## A target band gap among crystals that contain lutetium

Using PBEsol in FLEUR MaX-R8.1, I calculate the band gap of one candidate at a time until one of 12 crystals that contain lutetium reaches 3.75 eV, within 0.10 eV.

The following list shows the mean atomic mass of all candidates, which is available before the search begins.

```
candidate	structure	mean atomic mass (u)
LuYCu2	Heusler	98
LuAg	CsCl type	141
Lu2MgHfO6	R3	65
LaLuO3	Imma	72
Lu3YO6	R3	71
LuCl3	P6_3/m	70
LuTlS2	R-3m	111
LuAlO3	P6_3/mmc	50
LuTaGe2O6	Fm-3m	60
Lu2InSbO6	R3	68
LuYAl2O6	P-3m1	41
Lu3PbC	Pm-3m	149
```

I choose the next candidate using a trend from earlier results: in crystals that contain lutetium, a higher mean atomic mass mostly comes with a smaller band gap.

I start with Lu2MgHfO6, whose band gap comes out as 4.48 eV.

That is too high, so I turn to a crystal with a higher mean atomic mass: LaLuO3, whose mean atomic mass is 72 u. It gives 3.58 eV.

If I draw a straight line through the last two results, the target falls at a mean atomic mass of about 71 u. The closest remaining candidate is Lu3YO6, at 71 u, and it yields 3.75 eV.

That matches the target of 3.75 eV, and I stop after three runs.